For Fe2WMoO8 (P2), the biaxial strain in the (010) plane is varied until the calculated strain normal to the plane equals 1.77 % within 0.20 %. All runs use PET-OMat-S in UPET. Calculations are available only at the following settings: -1.6, -0.8, +0.8 and +1.6 %.

The search begins at +1.6 %, which gives -1.50 %. With the result too low, the next setting is chosen on the side indicated by physics: a crystal that is stretched in a plane usually gets thinner across it. The run at +0.8 % returns -0.77 %.

From a straight line through the previous two points, the target should be reached at roughly -1.98 %. The next run, at -1.6 %, gives 1.75 %. The result agrees with the target of 1.77 % within the tolerance, so no further runs are needed.